The search covers 12 crystals that contain indium and looks for a band gap of 1.6 eV within 0.1 eV. Each candidate is calculated in turn with PBE in CP2K. Structure relaxation was done separately, with PBEsol. Each candidate is listed with its known mean atomic mass:

| candidate | structure | mean atomic mass (u) |
|---|---|---|
| GaIn3O6 | R3 | 51.0 |
| ScInN2 | P2/m | 46.9 |
| GaInTeSe | Fmmm | 97.8 |
| In2Ni3Ag | P-6m2 | 85.6 |
| In2Au3Pd2Si3 | P2/m | 111.8 |
| NbInC2 | P6_3mc | 57.9 |
| Ga3In2P5 | R3m | 59.4 |
| TaInO4 | I4_1/amd | 60.0 |
| Al2Ga2InAs5 | R3m | 68.3 |
| Y3AlGa2In2N8 | Cm | 48.4 |
| V2CrInO8 | C2/m | 33.1 |
| AlIn4Sb3As2 | R3m | 100.1 |

Among crystals that contain indium, earlier results show that a higher mean atomic mass mostly goes with a smaller band gap. This guides the choice of candidates.

1. In2Ni3Ag comes first and gives 0.0 eV.
2. To raise the result, ScInN2 is tried, with a lower mean atomic mass of 46.9 u. It gives 1.6 eV.

This crystal is the one sought, and the search ends.